## Finding the biaxial strain in the (001) plane that gives TaW6Mo (P2/m) the wanted density

We want to find the biaxial strain in the (001) plane that brings the density of TaW6Mo (P2/m) to 17.93 g/cm³, within 0.04 g/cm³. The density is calculated with PBE, using CP2K 2026.2. Runs are possible at -2, -1, 0, +1 and +2 % and at no other setting.

At 0 %, the first calculation gives 17.66 g/cm³. With the result too low, the choice of the next setting follows from the fact that stretching a crystal usually lowers its density. Running -2 % gives 18.06 g/cm³. A straight line through the last two runs reaches the target at about -1.4 %. The nearest available setting is -1 %, which gives 17.86 g/cm³. The search ends without a setting inside the tolerance. Settings -2 % and -1 % are neighbours, and their results bracket 17.93 g/cm³ without either falling within range. Of the two, -1 % comes closest with 17.86 g/cm³. Interpolating linearly between them puts the target at about -1.4 %.